The question is at what biaxial strain in the (010) plane the volume per atom of NiSi (Pnma) equals 11.510 Å³, give or take 0.010 Å³. Each run is a PBEsol calculation in VASP 6.6.1. The choice is limited to -3, -2, -1 and 0 %. Settings in between can't be run.

Run one is at 0 % and yields 11.806 Å³. So far the result is too high. We know that stretching a crystal usually gives it more volume. That points to -2 %, which gives 11.609 Å³.

Drawing a straight line through the last two results gives roughly -3.0 %. The nearest setting we can use is -3 %, and it gives 11.512 Å³. This meets the target, and we stop.